Searching films that contain selenium for one with the wanted electron affinity

Among 13 films that contain selenium, the aim was to find one whose electron affinity is 4.118 eV, give or take 0.050 eV. Each candidate was calculated in turn with HSE06, using VASP 6.6.1. The crystal structures themselves come from an earlier relaxation with PBE.

From earlier calculations, the band gap of each candidate is as follows:

| candidate | crystal structure | film | band gap (eV) |
|---|---|---|---|
| ZnSe(110) | zinc blende | 10.1 Å | 2.76 |
| Hg2SeS(10-10) | P6_3mc | 11.3 Å | 0.92 |
| PbSe(110) | rock salt | 17.6 Å | 1.35 |
| Si7Se2S12(110) | – | 14 Å, Se at the surface | 3.10 |
| HgCdSe2(11-20) | P3m1 | 6.6 Å | 2.12 |
| Li3PSe4(100) | I-42m | 11.9 Å | 2.32 |
| Zn2SeS(11-20) | P3m1 | 5.9 Å | 3.53 |
| CuSbSe2(010) | Pnma | 10.1 Å | 1.16 |
| Cd2SeS(11-20) | P3m1 | 6.4 Å | 2.77 |
| GeSn2Te2Se(11-20) | P3m1 | 8.7 Å | 1.11 |
| InCuSeS(11-20) | R3m | 8.0 Å | 1.22 |
| ZnCdHgSe3(11-20) | P3m1 | 4.3 Å | 2.55 |
| Zr3Ti3Se4O8(001) | – | 8 Å, Se at the surface | 1.93 |

For films that contain selenium, previous results suggest that where the band gap is larger, the electron affinity is mostly smaller. I let that guide the search.

1. I started with Zr3Ti3Se4O8(001), which came out at 4.802 eV.
2. That is too high, so the next candidate had a larger band gap: Cd2SeS(11-20), at 2.77 eV. It gave 3.772 eV.
3. Fitting a straight line to the last two results gives a band gap of 2.49 eV or so for the target. Among the rest, ZnCdHgSe3(11-20) is closest at 2.55 eV, and its value came to 3.693 eV.
4. With ZnCdHgSe3(11-20) the search went backwards, despite the rule of thumb, so the band gap evidently isn't everything. Being below the target, this pointed towards a smaller band gap, so I took HgCdSe2(11-20) next, with a band gap of 2.12 eV, and got 4.138 eV.

This crystal fits the target, so no further candidates needed checking.